I search for the biaxial strain in the (010) plane at which the Fermi velocity of NbMoAs2 (Pmm2) comes to 3.40 ×10⁵ m/s, accepting a deviation of 0.03 ×10⁵ m/s. Each run is a PBEsol calculation in VASP 6.6.1. Only the following settings can be computed: 0, +1, +2 and +3 %.

Starting at 0 %, I get 4.03 ×10⁵ m/s. Starting from the extreme setting gave a value that is too high, so I move inward to +2 %. The result is 3.58 ×10⁵ m/s.

I draw a straight line through the last two results. It meets the target near +2.8 %, so I run at +3 %, the closest setting, and get 3.40 ×10⁵ m/s. With this I have met the target of 3.40 ×10⁵ m/s after three runs.

Here is the full list of runs, kept in the order I ran them.

```
strain (%)  mean Fermi velocity (×10⁵ m/s)
0                                     4.03
2                                     3.58
3                                     3.40
```